Isotropic strain and the shortest interatomic distance of PbSe (rock salt)

Search log for PbSe (rock salt): which isotropic strain gives a shortest interatomic distance of 3.107 Å, with a tolerance of 0.005 Å? Each point is an r2SCAN calculation in the unnamed plane-wave code. Of all possible settings, only 0, +0.5, +1, +1.5, +2, +2.5 and +3 % can be used in a run.

The search starts at +3 %, which gives 3.182 Å. Current result is too high, and stretching the lattice lengthens the bonds. That points to +1.5 %, which comes out at 3.135 Å. Drawing a straight line through the two latest results puts the target at about +0.61 %, so +0.5 % is used as the nearest available setting. Result: 3.104 Å. Close enough to 3.107 Å. Done after three runs.